## Candidates among crystals of space group Cmmm that contain oxygen for a required Debye temperature

The task is to find, among 10 crystals of space group Cmmm that contain oxygen, one whose Debye temperature equals 229.86 K within 20.00 K. Each candidate is calculated in turn with UPET at the PET-OMAD-S level.

The table below lists the candidates together with their mean nearest-neighbour distance, as obtained in earlier calculations.

```json
[
  {"candidate": "Bi4TeSeO4", "mean nearest-neighbour distance (Å)": 2.53},
  {"candidate": "SnSeO4", "mean nearest-neighbour distance (Å)": 2.04},
  {"candidate": "Si2SnPbO8", "mean nearest-neighbour distance (Å)": 1.85},
  {"candidate": "TiSi3O8", "mean nearest-neighbour distance (Å)": 1.79},
  {"candidate": "NbWO4", "mean nearest-neighbour distance (Å)": 1.99},
  {"candidate": "ReW2O9", "mean nearest-neighbour distance (Å)": 1.89},
  {"candidate": "WSnO4", "mean nearest-neighbour distance (Å)": 2.01},
  {"candidate": "Si2GeSnO8", "mean nearest-neighbour distance (Å)": 1.82},
  {"candidate": "WSi3O8", "mean nearest-neighbour distance (Å)": 1.81},
  {"candidate": "W2MoS3O6", "mean nearest-neighbour distance (Å)": 2.01}
]
```

Earlier results for crystals of space group Cmmm that contain oxygen show that a larger mean nearest-neighbour distance mostly goes with a lower Debye temperature. This is used to guide the choice of candidates.

A first calculation is made for Si2SnPbO8, giving 599.25 K. As the value lies above the target, WSnO4 is selected, having a larger mean nearest-neighbour distance of 2.01 Å. It gives 496.57 K. Too high a value calls for a larger mean nearest-neighbour distance, and SnSeO4, with 2.04 Å, is calculated next, yielding 427.08 K. The value exceeds the target. Next, Bi4TeSeO4 is chosen for its larger mean nearest-neighbour distance (2.53 Å), and 218.85 K is obtained. The crystal looked for is thus identified, its result matching the target of 229.86 K.